This workflow searches 9 crystals that contain germanium for a band gap of 4.77 eV, accepting results within 0.10 eV. Each candidate is calculated in turn with LAK in VASP 6.6.1. Earlier calculations give the following values of mean nearest-neighbour distance for the candidates.

| candidate | mean nearest-neighbour distance (Å) |
|---|---|
| Ca6SiGeN2 (Fm-3m) | 2.6064 |
| Si2GeSn (P-4m2) | 2.5057 |
| Co8Si3Ge5 (R3) | 2.3395 |
| SiGeO4 (P-6m2) | 1.6346 |
| Si3Ge5 (P-43m) | 2.4447 |
| Zr2Ni2Si3Ge (Pm) | 2.4697 |
| GeSnC2 (P-4m2) | 2.0774 |
| HfSi2GeO8 (I-4m2) | 1.6921 |
| HfSi2GeO8 (Immm) | 1.8292 |

Earlier results for crystals that contain germanium show that those with a larger mean nearest-neighbour distance mostly have a smaller band gap, and this guides the choice of the next candidate. The calculation for GeSnC2, the first candidate, yields a band gap of 2.03 eV. The last result is short of the target, so the search moves to SiGeO4, which has a smaller mean nearest-neighbour distance (1.6346 Å). It returns 4.74 eV. This crystal meets the target of 4.77 eV, which concludes the search after two runs.